Tuning the volume per atom of Sr2AlSbO6 (Fm-3m) by pressure

We search for the pressure that brings the volume per atom of Sr2AlSbO6 (Fm-3m) to 10.95 Å³ ± 0.06 Å³, using PBE in Quantum ESPRESSO 7.5. Calculations are available only at 0, 5, 10, 15 and 20 GPa.

The search begins at 10 GPa, with a result of 11.50 Å³. The value so far is too high. Since pressure lowers the volume per atom, the next run uses 20 GPa, which gives 10.98 Å³. This is within the tolerance, so the search ends after two runs.